**Determination of the biaxial strain in the (010) plane that yields a prescribed mean nearest-neighbour distance in CoMo2S4 (C2/m)**

The aim is a mean nearest-neighbour distance of 2.3839 Å for CoMo2S4 (C2/m), with a tolerance of 0.0010 Å. The required biaxial strain in the (010) plane is located by a series of GFN1-xTB calculations in tblite. The settings considered here are restricted to -2.25, -1.5, -0.75 and 0 %.

Starting at −0.75 %, the calculation gives 2.3750 Å. It is known that stretching a crystal usually moves its atoms apart. With the current value too low, the calculation was therefore repeated at 0 %, which yielded 2.3839 Å. With this value, the target of 2.3839 Å is met within the tolerance, so the search was ended after two runs.